**Locating the biaxial strain in the (001) plane at which LaCo2As2 (I4/mmm) attains a target maximum atomic spin moment**

Calculations with PBEsol (GPAW 26.7.0) are used to find the biaxial strain in the (001) plane that brings the maximum atomic spin moment of LaCo2As2 (I4/mmm) to 0.86 μB, within 0.01 μB. Calculations are available only at the following settings: -1.5, 0, +1.5 and +3 %.

The search starts at 0 %, giving 0.78 μB.

Too low. To determine the trend, a second run is made at +3 %, yielding 0.86 μB. With this result inside the tolerance, the search concludes after two runs.